At which thickness of a film with (001) faces does the band gap of CdO (rock salt) reach 0.29 eV, within 0.01 eV? We answer this with r2SCAN calculations in the unnamed plane-wave code. In this exercise, calculations are limited to 4.7, 9.4, 14.1 and 18.8 Å.

Our first run is at 18.8 Å. The result is 0.20 eV. Our first run sat at the end of the range of settings, and its value came out too low. Only settings on one side remain, so we try 14.1 Å next, which gives 0.24 eV. The last step went the right way but not far enough, so we go on to 9.4 Å. It gives 0.29 eV. The result is within the tolerance, and the search is finished after three runs.

The table gives the complete set of runs described above, from first to last.

```
thickness (Å),band gap (eV)
18.8,0.20
14.1,0.24
9.4,0.29
```